**Pressure and the mean nearest-neighbour distance of Ga2InB3N6 (P3m1)**

The task is to find the pressure at which Ga2InB3N6 (P3m1) has a mean nearest-neighbour distance of 1.689 Å, to within 0.001 Å. Calculations with PBE, run in VASP, are used for this. Only the settings 0, 1.5, 3 and 4.5 GPa can be computed.

A first calculation at 0 GPa gives 1.692 Å.
The value so far is too high. Since pressure usually brings the atoms closer together, the next setting is 1.5 GPa, which gives 1.689 Å.
The target is reached within the tolerance after two runs, and the search ends here.